## Selection of a crystal by density from crystals of space group P-42m

Which of 8 crystals of space group P-42m has a density of 4.74 g/cm³, within 0.09 g/cm³? The density is calculated with rev-vdW-DF2 in CP2K, one candidate at a time.

Known beforehand for all candidates is the mean atomic mass, given here:

| candidate | mean atomic mass (u) |
|---|---|
| MgCd5As4 | 89 |
| Si6SnC | 37 |
| Al2GaInN4 | 37 |
| Cu2WS4 | 63 |
| Si6SnPb | 62 |
| YAl2InN4 | 39 |
| Si6GeSn | 45 |
| TaCuAg2Te4 | 121 |

Among crystals of space group P-42m, a higher mean atomic mass has mostly gone with a higher density in earlier results. The search uses this as a guide.

1. First, Si6SnC is calculated. Result: 3.27 g/cm³.
2. Below target, so the next candidate is MgCd5As4, with a higher mean atomic mass of 89 u. It gives 5.53 g/cm³.
3. Fitting a straight line to the last two points places the target near a mean atomic mass of 71 u. Cu2WS4, with 63 u, is nearest among those left and yields 4.77 g/cm³.

This crystal is the one sought, and the search stops after three runs.